This search looks among 10 films with (001) faces that contain oxygen for one with an ionisation energy of 7.0 eV, within 0.1 eV. Candidates are calculated one by one with MS2 in VASP 6.6.1. All structures come from an earlier relaxation with PBEsol.

The table below shows the band gap for each candidate. The values come from earlier calculations.

| candidate | crystal structure | film | band gap (eV) |
|---|---|---|---|
| ZnO(001) | rock salt | 6.4 Å | 0.80 |
| MgTa2O6(001) | P4_2/mnm | 18.4 Å | 2.87 |
| MgZnO2(001) | – | 11 Å, Zn at the surface | 1.48 |
| HfTiO4(001) | P2_1 | 5.0 Å | 2.92 |
| RbTcO4(001) | I4_1/a | 6.5 Å | 3.86 |
| WPbO4(001) | I4_1/a | 8.9 Å | 3.02 |
| Si5S2O8(001) | – | 9 Å, S at the surface | 3.36 |
| SiO2(001) | – | 9 Å, O at the surface | 3.99 |
| HfO2(001) | P2_1/c | 10.3 Å | 3.91 |
| Si5Se2O8(001) | – | 9 Å, Se at the surface | 2.82 |

We choose candidates using a trend in earlier results for films with (001) faces that contain oxygen. In these, the ionisation energy is mostly higher when the band gap is larger.

The first candidate is HfO2(001). Its ionisation energy comes out at 7.2 eV. Too high. A crystal with a smaller band gap is next. RbTcO4(001) has 3.86 eV and gives 7.6 eV. The result for RbTcO4(001) moved away from the target, against the rule of thumb. So the band gap is not all that counts. The search goes on. Since the value is too high, we move to a smaller band gap. The candidate is WPbO4(001) (3.02 eV), which gives 7.1 eV. This matches the target of 7.0 eV. The search stops with this crystal.